At which pressure does AlCo (CsCl type) attain a mean nearest-neighbour distance of 2.4144 Å, within 0.0020 Å? The question was addressed by a series of LDA calculations in CP2K 2026.2. Calculations are available only at 0, 3, 6, 9 and 12 GPa.

Starting at 6 GPa gave 2.3928 Å. It is known that pressure usually brings the atoms closer together. Because the current value is too low, 3 GPa was chosen next, and it yielded 2.4035 Å.

A linear estimate from the last two results places the target near -0.1 GPa. The closest available setting is 0 GPa, which gave 2.4147 Å. The target of 2.4144 Å is thereby met within the tolerance, and the search was stopped.